For GaInN2 (P6_3mc), the pressure was sought at which the mean nearest-neighbour distance equals 1.9735 Å, within 0.0010 Å. The answer was obtained from PBEsol calculations in Quantum ESPRESSO 7.5. Runs can only be carried out at the following settings: 0, 2, 4, 6 and 8 GPa.

At 0 GPa, the first run gave 1.9803 Å. The run so far gave a value that is too high, and pressure usually brings the atoms closer together. This points towards 4 GPa, which was run next and gave 1.9657 Å.

A straight line through the last two results gives about 1.9 GPa for the target. The nearest available setting is 2 GPa, which gave 1.9731 Å. This lies within the tolerance, and the search was stopped after three runs.